For HfFeGe (P-62m), the density is to be brought to 11.8 g/cm³, within 0.1 g/cm³, by choice of share of Ge replaced by Pb. Each run is a calculation with SevenNet-0 in SevenNet 0.13.0. Only the following settings are available for calculation: 0, 33.3, 66.7 and 100 %.

The search begins at 100 %, where the value is 12.5 g/cm³.

The first run, made at the end of the available range, gave too high a value. This leaves the settings on one side only. Of these, 66.7 % is next, and it yields 12.2 g/cm³.

A straight line through the last two runs reaches the target at about 22 %. The nearest available setting is 33.3 %, which gives 11.8 g/cm³.

The tolerance is met, so no further run is needed.